Which pressure brings the entropy at 298 K of Al (fcc) to 24.44 J/(K·mol of atoms), within 0.20 J/(K·mol of atoms)? PBEsol calculations in Quantum ESPRESSO 7.5 are made at several settings to find out. Runs are available only at 0, 2.5, 5 and 10 GPa.

Starting at 0 GPa gives a value of 26.85 J/(K·mol of atoms). With the extreme setting, the first result was too high. The search therefore continued on the one remaining side with 2.5 GPa, which gave 25.57 J/(K·mol of atoms). A straight line through the last two runs reaches the target at about 4.7 GPa. The nearest available setting, 5 GPa, gives 24.49 J/(K·mol of atoms). This is within the tolerance. The search ends after three runs.

The complete sequence of runs is given in the following table.

```
pressure (GPa)  entropy at 298 K (J/(K·mol of atoms))
0                                               26.85
2.5                                             25.57
5                                               24.49
```